So here's the problem: for HfWO4 (Cmmm), what thickness of a film with (010) faces gives a density of states near the Fermi level of 0.70 states/eV per atom, to within 0.01 states/eV per atom? We'll work it out with r2SCAN calculations in VASP 6.6.1. One thing to keep in mind: the structures were relaxed beforehand with a different method, PBE. Runs exist for 3.5, 7, 10.5 and 14 Å. Those are the only settings we can pick from.

Our first setting is 7 Å, and it gives 0.56 states/eV per atom. We're below the target, and from one run we can't see which way to go. The next run, at 3.5 Å, gives 0.46 states/eV per atom.

We moved away from the target, so the next run is on the other side, at 10.5 Å, giving 0.65 states/eV per atom. We moved in the right direction but fell short, so the next run is further on, at 14 Å, giving 0.71 states/eV per atom. Since this is within the tolerance of the target value, there is no need for another run.

To keep track, the table below lists every run so far in the order it was carried out.

| thickness (Å) | DOS within 0.2 eV of the Fermi level (states/eV per atom) |
|---|---|
| 7 | 0.56 |
| 3.5 | 0.46 |
| 10.5 | 0.65 |
| 14 | 0.71 |